The aim here is to find the biaxial strain in the (0001) plane at which ZrTiBr3Cl3 (P31m) attains a density of 3.607 g/cm³, to within 0.005 g/cm³. The answer comes from calculations with PBE+D3(BJ), run in VASP 6.6.1. Calculations are available only at the following settings: -0.5, 0, +0.5 and +1 %.

The first run, at 0 %, gives 3.678 g/cm³. It is well established that stretching a crystal usually lowers its density. As the current result was too high, the setting +1 % was the sensible next choice, and it returned 3.609 g/cm³. This meets the target within the tolerance, and two runs were needed in all.